Calculations with PBEsol in VASP 6.6.1 are used to find the biaxial strain in the (0001) plane at which the volume per atom of DyFeCo4 (P-6m2) equals 13.22 Å³ to within 0.02 Å³. Only the settings -1, -0.5, 0, +0.5 and +1 % were available for the runs.

Starting at 0 %, the calculation gives 13.14 Å³. It is known that stretching a crystal usually gives it more volume. With the present value too low, the next run therefore uses +1 %, which yields 13.29 Å³. The last two runs, joined by a straight line, place the target at about +0.53 %. At +0.5 %, the nearest setting to that, the result is 13.22 Å³. This meets the target: at +0.5 %, the result is 13.22 Å³, reached after three runs.